## Control of the band gap of Si (diamond) through the thickness of a hydrogen-capped film with (001) faces

This section determines the thickness of a hydrogen-capped film with (001) faces at which Si (diamond) has a band gap of 1.340 eV, to within 0.060 eV, using PBEsol calculations in VASP. I could run the calculations only at the following settings: 4.1, 8.2, 12.2 and 16.3 Å.

A first run at 4.1 Å resulted in 2.062 eV. Since the first result, taken at the outermost setting, was too high, only one direction was left to explore. The next run used 12.2 Å and returned 0.975 eV. With the target bracketed by 4.1 Å and 12.2 Å, I chose 8.2 Å, which lies in between, and obtained 1.377 eV. The result meets the target of 1.340 eV within the tolerance, which ended the search after three runs.

For reference, every run mentioned in this article appears in the table below, in the sequence in which it was made.

```
thickness (Å)  band gap (eV)
4.1                    2.062
12.2                   0.975
8.2                    1.377
```